This section looks for one among 11 films that contain aluminium with an ionisation energy of 6.026 eV, within 0.040 eV. Candidates are calculated one at a time with HSE06@PBE in GPAW 26.7.0. All structures had first been relaxed with PBEsol. The table below lists the band gap of each candidate. These values come from earlier calculations.

```
candidate,crystal structure,film,band gap (eV)
Al2GaIn2As5(010),Cm,4.1 Å,2.323
AlGaIn2P4(010),Cm,8.0 Å,2.399
AlGaO3(11-20),R3c,7.3 Å,3.955
AlGaIn2As4(010),Cm,8.3 Å,1.686
Al4GaP5(100),Imm2,7.7 Å,2.111
AlIn2P3(010),Imm2,12.2 Å,1.931
AlGa4InAs6(010),Cm,12.2 Å,1.440
AlGa2SbP2(11-20),–,"8 Å, Sb at the surface",1.466
AlGaSe3(010),Cm,7.6 Å,1.835
AlGaInP3(010),Cm,5.9 Å,1.201
GaAl3N4(11-20),P3m1,4.7 Å,3.044
```

Earlier results for films that contain aluminium show that those with a larger band gap mostly have a higher ionisation energy. This guides the choice.

1. First, AlGa2SbP2(11-20) is calculated. The result is 5.351 eV.
2. This lies below the target. A crystal with a larger band gap is tried next: Al4GaP5(100), at 2.111 eV. The result is 6.169 eV.
3. A linear estimate from the last two results places the target near a band gap of 1.998 eV. The closest remaining candidate is AlIn2P3(010) (1.931 eV). It gives 5.703 eV.

The wanted band gap lies between 1.931 eV and 2.111 eV, judging by the results and the rule that guided the search. No untried candidate falls in this range. The search therefore ends here, after three runs. The closest value was 6.169 eV, for Al4GaP5(100).